Aim of this experiment: find the biaxial strain in the (001) plane that brings the minimum optical phonon frequency of HfGeO4 (Cmmm) to 142.0 cm⁻¹ (tolerance 0.2 cm⁻¹). Method: PBEsol, as implemented in VASP. No settings other than 0, +1, +2 and +3 % can be used for a run.

We start at +1 % and obtain 141.6 cm⁻¹. The value is below the target. A single run does not show the direction, so we try +2 % next and obtain 142.1 cm⁻¹. The result is within the tolerance, which completes the search. In total we made two runs. Between the runs, an interpolation puts the exact target of 142.0 cm⁻¹ near +1.80 %.